## Films with (11-20) faces selected by electron affinity

Among 10 films with (11-20) faces, one with an electron affinity of 4.012 eV within 0.030 eV is sought. Candidates are calculated one after another using BLYP in VASP. The geometries used here come from an earlier relaxation with PBE. From earlier calculations, the candidates have the following values of band gap.

| candidate | crystal structure | film | band gap (eV) |
|---|---|---|---|
| Pb5SeS4(11-20) | R-3m | 4.3 Å | 1.7 |
| SiGe5(11-20) | P3m1 | 8.1 Å, H-capped | 1.0 |
| MgSnAs2(11-20) | R3m | 8.6 Å | 0.6 |
| GaCuAsBr(11-20) | R3m | 8.1 Å | 1.3 |
| CaCd2As2(11-20) | P-3m1 | 6.7 Å | 0.2 |
| InAuTe2(11-20) | R3m | 9.3 Å | 0.7 |
| SnPbTe2(11-20) | R-3m | 9.2 Å | 0.8 |
| MgZnO2(11-20) | P3m1 | 8.2 Å | 2.2 |
| CdTe(11-20) | wurtzite | 11.7 Å | 1.4 |
| CdPbTe2(11-20) | R-3m | 9.0 Å | 0.7 |

Earlier results for films with (11-20) faces show that those with a larger band gap mostly have a smaller electron affinity. This trend guides the choice of candidates. The first candidate is CdTe(11-20), with an electron affinity of 3.776 eV. The value lies below the target. The search therefore moves to GaCuAsBr(11-20), with a smaller band gap of 1.3 eV, and obtains 3.687 eV. Against the expected trend, GaCuAsBr(11-20) gives a result further from the target. The band gap is evidently not the only factor, and the search goes on. Since the result is too low, SnPbTe2(11-20) is chosen next for its smaller band gap (0.8 eV). Its calculation yields 3.635 eV. Contrary to the guide, the result for SnPbTe2(11-20) lies further from the target. The band gap alone does not decide the outcome, so the search proceeds. A result below the target calls for a crystal with a smaller band gap. The next candidate, CaCd2As2(11-20) (0.2 eV), gives 4.005 eV. This crystal is therefore the one sought, and the search ends.